We look for a crystal with a maximum lasting d-shell moment of 0.10 μB, within 0.01 μB, among 8 crystals of three elements, calculating one candidate after another with PBEsol+DMFT in w2dynamics. Each structure had first been relaxed with r2SCAN, a separate method from that used for the calculations themselves. The calculations assume a paramagnet at 600 K.

Earlier calculations already give the maximum instantaneous d-shell moment of each candidate, as the table below shows.

```
candidate            max. instantaneous moment of a d shell (μB)
K2PdCl4 (P4/mmm)                                           0.806
Cr4GaTl (P4/nmm)                                           2.567
Ta2Al3Rh (P6_3/mmc)                                        1.160
CoNiSi2 (Pmc2_1)                                           1.317
NbCrN (P4/nmm)                                             1.913
HfNbSi (Ima2)                                              1.739
TiTaAl4 (Amm2)                                             1.639
HfNiGe (P6_3mc)                                            1.012
```

For crystals of three elements, past results indicate that the maximum instantaneous d-shell moment and the maximum lasting d-shell moment tend to rise together. A larger maximum instantaneous d-shell moment therefore points to a larger maximum lasting d-shell moment, which informs the next choice.

We start with Cr4GaTl, which gives 1.37 μB. To bring the value down, the next choice has a smaller maximum instantaneous d-shell moment: HfNiGe, at 1.012 μB, giving 0.01 μB. A straight line through the last two results puts the target at a maximum instantaneous d-shell moment of about 1.115 μB. The nearest of the remaining candidates is Ta2Al3Rh, at 1.160 μB, and it gives 0.06 μB. A linear estimate from the two latest results places the target at about 1.278 μB in maximum instantaneous d-shell moment. CoNiSi2, at 1.317 μB, is the closest remaining candidate, giving 0.10 μB. This crystal is the one the search set out to find.